**Selecting one of the films that contain silicon by its work function**

The search looks among 9 films that contain silicon for one with a work function of 5.77 eV, within 0.10 eV. Each candidate is calculated in turn with PBEsol in SIESTA. Earlier calculations provide the mean nearest-neighbour distance of all candidates. They are collected in the table below.

```json
[
  {"candidate": "SrLa3Si4(001)", "crystal structure": "–", "film": "12 Å, Sr at the surface", "mean nearest-neighbour distance (Å)": 2.76},
  {"candidate": "SiC(10-10)", "crystal structure": "NiAs type", "film": "12.4 Å", "mean nearest-neighbour distance (Å)": 2.01},
  {"candidate": "Pt2SiSn(100)", "crystal structure": "Pmn2_1", "film": "7.2 Å", "mean nearest-neighbour distance (Å)": 2.45},
  {"candidate": "HfTiNi2Si4(001)", "crystal structure": "–", "film": "10 Å, Hf at the surface", "mean nearest-neighbour distance (Å)": 2.35},
  {"candidate": "NiSi2P3(010)", "crystal structure": "Imm2", "film": "11.1 Å", "mean nearest-neighbour distance (Å)": 2.25},
  {"candidate": "TiRuSi(001)", "crystal structure": "–", "film": "7 Å, Si at the surface", "mean nearest-neighbour distance (Å)": 2.41},
  {"candidate": "FeRu2Si(110)", "crystal structure": "Heusler", "film": "8.3 Å", "mean nearest-neighbour distance (Å)": 2.49},
  {"candidate": "TiSi(010)", "crystal structure": "Cmmm", "film": "6.2 Å", "mean nearest-neighbour distance (Å)": 2.62},
  {"candidate": "BaSi2(11-20)", "crystal structure": "CdI2 type", "film": "10.2 Å", "mean nearest-neighbour distance (Å)": 2.72}
]
```

Earlier results for films that contain silicon show that those with a larger mean nearest-neighbour distance mostly have a smaller work function. This trend guided the choice of candidates.

The search begins with BaSi2(11-20), which gives 2.87 eV.

This falls short of the target. SiC(10-10) is chosen next, since its mean nearest-neighbour distance of 2.01 Å is smaller. The result is 5.82 eV.

This crystal is therefore the one sought.